### Pressure as a route to a target mean nearest-neighbour distance in ZrInCu2 (Heusler)

Calculations with PET-OMAD-S in UPET are used to find at which pressure the mean nearest-neighbour distance of ZrInCu2 (Heusler) comes to 2.732 Å, within 0.003 Å. Runs could be performed at 0, 2, 4, 6 and 8 GPa and at no other settings.

A first calculation at 0 GPa gives 2.746 Å. The value so far was too high. Since pressure usually brings the atoms closer together, the next run moved to 2 GPa, which gave 2.732 Å. Since this is within the tolerance of the target value, the search was complete after two runs.